## Choosing among crystals of space group P4/mmm by their longitudinal speeds of sound

The task is to find, among 10 crystals of space group P4/mmm, one whose longitudinal speed of sound is 6.17 km/s to within 0.10 km/s. Each candidate is calculated separately with PBEsol in the unnamed plane-wave code. The mean atomic mass of every candidate is already known and is listed below.

```
candidate  mean atomic mass (u)
Co2NiSn                    73.8
BaNaNb2O6                  44.2
MgZr2IN3                   53.7
CoRuMo2                    88.0
NbCu2Pt                   103.8
Nb2CuRu                    87.6
NiIr3                     158.8
InAuSn2                   137.3
Ti2NbAl5                   40.4
TiAlC2                     24.7
```

The choice is guided by earlier results for crystals of space group P4/mmm, in which a higher mean atomic mass mostly comes with a lower longitudinal speed of sound.

Our first choice is BaNaNb2O6, and its longitudinal speed of sound is 7.63 km/s. The value exceeds the target, which points to a crystal with a higher mean atomic mass. Co2NiSn has 73.8 u, and its calculation gives 5.58 km/s. A straight line through the last two results puts the target at a mean atomic mass of about 65.3 u. Among the remaining candidates, MgZr2IN3 comes nearest, with 53.7 u, and gives 5.67 km/s. Across three runs, no crystal was found that meets the requirement. The reasoning is as follows: the rule and the results gathered so far point to a mean atomic mass between 44.2 u and 53.7 u, but none of the candidates still untried has a value in that window. The closest result was obtained for MgZr2IN3, namely 5.67 km/s.